### How the thickness of a film with (110) faces must be set to reach the wanted band gap in GaAs (zinc blende)

Which thickness of a film with (110) faces gives GaAs (zinc blende) a band gap of 0.6 eV, within 0.1 eV? Runs with PBE in SIESTA 5.4.2 settle this. We may carry out runs at 4.1, 10.2, 16.3 and 22.4 Å and at no intermediate or additional settings.

Starting at 10.2 Å, the calculation gives 0.9 eV. The result is too high. To find the direction a second run is needed: at 4.1 Å it gives 1.6 eV. Wrong direction. The next run is on the other side, at 16.3 Å, and gives 0.8 eV. Since the last step did not go far enough, 22.4 Å is tried next, giving 0.6 eV. This is within the tolerance of the target, so the search ends here.